The aim is the share of Sn replaced by As at which SnC (Pnnm) has a lattice parameter b of 6.20 Å (tolerance 0.01 Å). Runs were done with PET-OMat-S in UPET. There are no runs outside 0, 6.25, 12.5 and 25 %, so intermediate settings cannot be checked.

First run, at 12.5 %: 6.25 Å.

Too high. With a single point the direction is unknown, so a second run at 0 %: 6.32 Å.

A straight line through the last two runs hits the target at about 21.4 %. The nearest available setting is 25 %, which gives 6.19 Å.

The target was 6.20 Å, and this result is within the tolerance, which ends the search.